## Screening crystals of two elements for a target minimum direct gap

This page tracks a search through 8 crystals of two elements for a minimum direct gap of 2.52 eV within 0.30 eV, with each candidate calculated separately in ABINIT at the AM05 level. From previous calculations we already know the volume per atom of each candidate. These values are listed here.

| candidate | structure | volume per atom (Å³) |
|---|---|---|
| BN | zinc blende | 5.9 |
| SiSn | P6_3mc | 27.0 |
| BP | zinc blende | 11.6 |
| BN | wurtzite | 5.9 |
| PbSe | rock salt | 28.7 |
| BaO | rock salt | 21.1 |
| SnF2 | fluorite | 16.5 |
| NaCl | rock salt | 23.0 |

Earlier results for crystals of two elements show that those with a larger volume per atom mostly have a smaller minimum direct gap, and this guides which candidate to try next. The search begins with NaCl, at 5.03 eV. Because the result is too high, we choose PbSe next, whose volume per atom of 28.7 Å³ is larger. Its value is 0.27 eV. A straight line through the last two results puts the target at a volume per atom of about 26.0 Å³. Of the remaining candidates, SiSn comes nearest with 27.0 Å³, and it gives 0.32 eV. The search ends here without a match. Going by the results so far and the rule that guided the search, the crystal we are after should have a volume per atom between 23.0 Å³ and 27.0 Å³, but none of the candidates we have not yet tried falls in that range. The closest result came from SiSn, at 0.32 eV.